The task is to identify which of 14 crystals of space group R-3 reaches an elastic constant C13 of 15.3 GPa within 2.0 GPa. Calculations with PET-OMAD-S in UPET treat one candidate at a time. The table below lists the formation energy of every candidate, taken from earlier calculations.

```
candidate   formation energy (eV/atom)
CuAg5Sn6                        0.0086
TiNbAl10                       −0.2251
Li2NbSbSe6                     −0.5145
Mo6SbTe8                       −0.1358
Li6InAuS4                      −0.8635
NbAl10W                        −0.1952
LiW6Se8                        −0.4515
InCu6AuS4                       0.0141
AlInSe3                        −0.6269
CuAu5Sn6                       −0.1803
Li2TaNbSe6                     −0.7555
InAg6AuS4                       0.0279
AlInTe3                        −0.2711
ZrTiTa12                        0.0339
```

Among crystals of space group R-3, a higher formation energy mostly goes with a higher elastic constant C13, according to earlier results. The search makes use of this.

First, CuAg5Sn6 is calculated, giving an elastic constant C13 of 50.9 GPa. Because the result is too high, AlInTe3 is calculated next. Its formation energy of −0.2711 eV/atom is lower, and it yields 35.8 GPa. The last two results, joined by a straight line, point to a formation energy of about −0.6508 eV/atom. AlInSe3, with −0.6269 eV/atom, is the closest remaining candidate and gives 45.1 GPa. Against the rule of thumb, the result for AlInSe3 lies further from the target. The formation energy alone does not determine the outcome, so the search proceeds. Because the result is too high, Li6InAuS4 is calculated next. Its formation energy of −0.8635 eV/atom is lower, and it yields 16.2 GPa. This crystal matches the target 15.3 GPa, so the search stops here after four runs.